For NbWMo (P3m1), the question was at which pressure its volume per atom would equal 16.508 Å³, within 0.020 Å³. It was answered with PET-OMat-S calculations run in UPET. Runs were possible only at 0, 2, 4 and 6 GPa.

A first run was made at 4 GPa, giving 16.372 Å³. The value so far was too low. Since pressure lowers the volume per atom, the next run used 0 GPa, which gave 16.638 Å³. A straight line through the last two runs reached the target at about 2.0 GPa. The nearest available setting was 2 GPa, which gave 16.502 Å³. That value was close enough to 16.508 Å³, and the search stopped there, having taken three runs.